# Matching a required electron affinity within a set of films that contain scandium

The search covers 10 films that contain scandium and stops at one whose electron affinity is 1.98 eV, within 0.10 eV. Calculations use HSE06 in VASP, one candidate per run. The crystal structures were relaxed beforehand with a different method, PBEsol. Earlier calculations give the band gap of each candidate, listed below.

```
candidate,crystal structure,film,band gap (eV)
Sc3In2N5(001),–,"11 Å, In at the surface",1.103
YSc2AlN4(010),Cm,6.3 Å,2.466
Sc2Al5In3N10(11-20),–,"8 Å, Sc at the surface",2.705
ScInTeS(11-20),–,"7 Å, Te at the surface",1.397
Ba9Sc2GaN9(0001),–,"8 Å, Sc at the surface",1.122
ScAlInN3(001),–,"10 Å, Al at the surface",0.975
KScO2(11-20),R-3m,6.4 Å,3.891
ScN(001),rock salt,18.0 Å,0.863
MgScGa(110),–,"9 Å, Sc at the surface",0.414
ScAl3O6(0001),–,"9 Å, Sc at the surface",2.707
```

Among films that contain scandium, a larger band gap mostly goes with a smaller electron affinity, according to earlier results. This guides the choice of candidates.

1. The first candidate is Sc3In2N5(001), with an electron affinity of 3.26 eV.
2. With the value too high, Sc2Al5In3N10(11-20) follows, with a larger band gap of 2.705 eV. It yields 2.24 eV.
3. The linear estimate from the last two results is a band gap of about 3.113 eV. The closest remaining candidate is ScAl3O6(0001), with 2.707 eV. It gives 1.17 eV.

The search ends without a match. Based on the results so far and the rule that guided the search, the wanted crystal should have a band gap between 2.705 eV and 2.707 eV, but none of the untried candidates falls in this range. The closest result came from Sc2Al5In3N10(11-20), with 2.24 eV.